For La2Se2O (P2_1/c), we look for the share of Se replaced by S that brings the volume per atom to 22.94 Å³, allowing a tolerance of 0.10 Å³. Each run is a MACE-MPA-0 calculation in MACE 0.3.16. We are restricted here to a fixed set of settings, namely 0, 12.5, 62.5, 87.5 and 100 %.

The first run, at 12.5 %, gives 24.40 Å³.

The value is above the target. With only one run we cannot yet tell the direction, so we try 87.5 % next, which gives 22.98 Å³. With this, the target of 22.94 Å³ is met within the tolerance, and we stop.